# The maximum zone-centre phonon frequency without LO shift of crystals of space group R-3m: a search for a given value

Of 9 crystals of space group R-3m, the aim was to identify one with a maximum zone-centre phonon frequency without LO shift of 703.59 cm⁻¹, to within 20.00 cm⁻¹. The maximum zone-centre phonon frequency without LO shift was obtained with PET-OMAD-S in UPET, candidate by candidate.

For each candidate, the bulk modulus from earlier calculations is collected in the table below.

```
candidate   bulk modulus (GPa)
Al4CuPt                    107
Zr3Ta2C5                   248
NaPt2S3                     36
Na4TlBrCl4                  23
ZrTa4C5                    288
YScIn2N4                   176
AlMoN2                     310
NaScS2                      53
TlBiTe2                     32
```

Among crystals of space group R-3m, earlier results had shown that a higher bulk modulus was mostly accompanied by a higher maximum zone-centre phonon frequency without LO shift. I used this to choose the next candidate. First, YScIn2N4 was calculated, with a result of 571.21 cm⁻¹. The result was too low. A candidate with a higher bulk modulus was therefore chosen, Zr3Ta2C5 at 248 GPa, and it gave 669.90 cm⁻¹. A straight line through the last two results gave about 273 GPa for the bulk modulus at the target. The candidate left closest to this was ZrTa4C5, at 288 GPa, and it gave 690.77 cm⁻¹. This crystal met the target within the tolerance, which concluded the search after three runs.